Adjusting share of I replaced by Cl to reach a chosen band gap in Bi2I5Br (single layer)

Task: set the share of I replaced by Cl so that the band gap of Bi2I5Br (single layer) is 3.306 eV, within 0.050 eV. Method: HSE06@PBE. Program: GPAW. The structures used here come from a relaxation with PBEsol. That step came first. Calculations can be done at 0, 40, 60, 80 and 100 % and at no other setting.

The search starts at 100 %. The result is 4.226 eV. Run 1 was at an end of the available range. The value was too high. The search continues on the one remaining side. Setting 60 % gives 3.658 eV.

The last two runs define a straight line. It meets the target near 35 %. The closest setting is 40 %, which gives 3.557 eV. The last step went the right way, but not far enough. The next run is at 0 %. It gives 3.323 eV. The target 3.306 eV is met within the tolerance. The search ends here.